Target: band gap of MgZnCd2Te4 (I-4) equal to 1.812 eV, within 0.003 eV. The biaxial strain in the (001) plane needed is found from HSE06@PBE calculations in GPAW. The calculations used structures previously relaxed with PBE. Only the settings -1, -0.5, 0, +0.5 and +1 % are available for calculation.

The first run is made at +0.5 %. Result: 1.773 eV. Below target. To learn the direction, -0.5 % is tried next: 1.821 eV. The results at -0.5 % and +0.5 % bracket the target. 0 %, between them, gives 1.814 eV. The value is within the tolerance, and the search was stopped here, after three runs.

The table below lists each run described above, in the sequence in which it was made.

| strain (%) | band gap (eV) |
|---|---|
| 0.5 | 1.773 |
| -0.5 | 1.821 |
| 0 | 1.814 |